## Finding a target minimum direct gap among films with (010) faces that contain nitrogen

Candidates are 10 films with (010) faces that contain nitrogen. Want minimum direct gap at 0.60 eV, within 0.05 eV. PBE in Quantum ESPRESSO 7.5, one at a time.

Mean nearest-neighbour distance of the candidates, from earlier calculations:

\begin{tabular}{lrrr}
\hline
candidate & crystal structure & film & mean nearest-neighbour distance (Å) \\
\hline
SiGeN2O(010) & Cc & 8.5 Å & 1.69 \\
ZnGeN2(010) & Pna2\_1 & 16.2 Å & 1.90 \\
B4PN3(010) & Cm & 6.8 Å & 1.58 \\
Al2InP2N(010) & – & 12 Å, N at the surface & 2.23 \\
Lu2Sc3N5(010) & Immm & 4.6 Å & 2.16 \\
AlGaIn2N4(010) & Cm & 5.0 Å & 1.94 \\
InAlN2(010) & Pmc2\_1 & 5.8 Å & 1.93 \\
Ti2N2O(010) & Cc & 5.2 Å & 1.88 \\
Sc2AlInN4(010) & C2/m & 6.4 Å & 2.02 \\
Si2GeN4(010) & P2\_1/m & 6.0 Å & 1.70 \\
\hline
\end{tabular}

For films with (010) faces that contain nitrogen, a larger mean nearest-neighbour distance mostly goes with a smaller minimum direct gap. That is from earlier results. We use it to pick the next candidate.

First calculation, Al2InP2N(010): 0.53 eV. Too low a result points to a smaller mean nearest-neighbour distance, and Lu2Sc3N5(010), at 2.16 Å, is calculated next, yielding 0.60 eV. This is the one. We stop here.